**Solving for the biaxial strain in its plane at which Mo4TeSeS6 (single layer) reaches a target minimum direct gap**

The question is at which biaxial strain in its plane the minimum direct gap of Mo4TeSeS6 (single layer) reaches 1.780 eV. A tolerance of 0.030 eV is allowed. Calculations with GLLB-SC in GPAW answer it. Before these calculations, the structures had been relaxed with PBEsol. Only the following settings can be computed: -1.5, 0, +1.5 and +3 %.

A run at 0 % comes first. It returns 2.285 eV. The value is too high. With one run, the direction is unclear. We add a run at +1.5 %, with result 2.060 eV. The linear estimate from the last two runs is about +3.4 %. We run the nearest setting, +3 %. The result is 1.789 eV. This matches the target of 1.780 eV within the tolerance. The search ends after three runs.